Searching crystals of space group Cmcm for a target maximum atomic spin moment

Calculations with PBE+U in VASP 6.6.1, performed for one candidate at a time, were used to find which of 10 crystals of space group Cmcm has a maximum atomic spin moment of 6.66 μB, within 0.20 μB. Values of the volume per atom from earlier calculations are available for all candidates and are collected in the table below.

```
candidate  volume per atom (Å³)
K3FeNiO4                  16.97
In2Ni2O5                  13.23
Li2Gd2Si3                 18.85
RbZrMnF7                  15.85
NiWO3F2                   13.15
CrNi2O5                   10.89
Eu3Ru2Ge3                 22.82
CsMnSnF7                  16.24
NiAu2F5                   14.53
CrIn2F5                   20.61
```

Guided by earlier results for crystals of space group Cmcm, candidates were chosen on the basis that a larger volume per atom mostly goes with a larger maximum atomic spin moment among them. We began with CsMnSnF7, whose maximum atomic spin moment comes out as 4.69 μB. With the value below the target, we turned to CrIn2F5, whose volume per atom is larger at 20.61 Å³, giving 2.90 μB. Contrary to expectation, CrIn2F5 brought the result further away. Other factors besides the volume per atom play a role, and the search goes on. With the value below the target, we turned to Eu3Ru2Ge3, whose volume per atom is larger at 22.82 Å³, giving 6.74 μB. The target is reached for Eu3Ru2Ge3, at 6.74 μB, after three runs in total.